Determination of the pressure required for a target density in Si (diamond)

Calculations at the PBEsol level with Quantum ESPRESSO were used to find the pressure for which the density of Si (diamond) equals 2.37 g/cm³ to within 0.01 g/cm³. The search is limited to the values 0, 1.5, 3, 4.5 and 6 GPa, at which calculations can be performed.

A value of 2.47 g/cm³ resulted from the initial run at 6 GPa. The value obtained so far was too high. Since pressure raises the density, the search moved to 4.5 GPa, which gave 2.43 g/cm³.

The result moved toward the target without reaching it. A run at 1.5 GPa, further in the same direction, gave 2.37 g/cm³. The deviation from the target of 2.37 g/cm³ is smaller than the tolerance, and the search was stopped at this point.